Among 13 crystals that contain silver, we look for one with a density of states near the Fermi level of 0.608 states/eV per atom, to within 0.020 states/eV per atom. Calculations use PBEsol in GPAW, one candidate per run.

We start from the volume per atom of each candidate, known from earlier calculations:

| candidate | volume per atom (Å³) |
|---|---|
| InAgPt6 (P4/mmm) | 15.62 |
| Ag3PtSn4 (P2/m) | 21.73 |
| Cu3Ag3Sn2 (Pmm2) | 16.14 |
| AgRu (CsCl type) | 14.93 |
| AgPd (R-3m) | 15.50 |
| AgPtMo6 (Pm-3) | 15.33 |
| AgMo (Cmme) | 15.99 |
| Cs2GaAgCl6 (P4/mmm) | 26.43 |
| Ga2Cd4AgIr (R3m) | 19.30 |
| AgF (rock salt) | 14.61 |
| TiCo6AgC2 (P4/mmm) | 10.46 |
| Ga6AgIr (P-6m2) | 17.19 |
| Ag3Hg3Sn2 (Pmm2) | 21.11 |

Earlier results for crystals that contain silver show that those with a larger volume per atom mostly have a lower density of states near the Fermi level. We use this to guide the choice. First up is InAgPt6, which gives 0.880 states/eV per atom. The last value is too high. A larger volume per atom points to Ga2Cd4AgIr, at 19.30 Å³, which gives 0.400 states/eV per atom. From the last two results, a linear estimate places the target at a volume per atom of about 17.71 Å³. Among the candidates left, Ga6AgIr with 17.19 Å³ is nearest. It gives 0.396 states/eV per atom. The result for Ga6AgIr moved away from the target, against the rule of thumb, so the volume per atom is not all that counts. The search goes on. Because the result is too low, AgMo is calculated next. Its volume per atom of 15.99 Å³ is smaller, and it yields 0.612 states/eV per atom. The value is within the tolerance, so the search ends with this crystal after four runs.